The aim is to establish the biaxial strain in the (001) plane for which the mean nearest-neighbour distance of AgAuPt2 (P2/m) lies within 0.004 Å of 2.805 Å. To this end, runs at several settings were made with PBE in CP2K. It should be understood that results can be obtained solely at -1.5, -0.75, 0, +0.75 and +1.5 %.

The initial run is made at 0 %. It gives 2.829 Å. The value obtained so far is too high. Since stretching a crystal usually moves its atoms apart, the next run is made at -1.5 %, which gives 2.786 Å. Drawing a straight line through the two most recent results, one expects the target at roughly -0.84 %. At -0.75 %, the nearest setting to this, the value is 2.807 Å. The deviation from the target is within the tolerance, and the search ends here.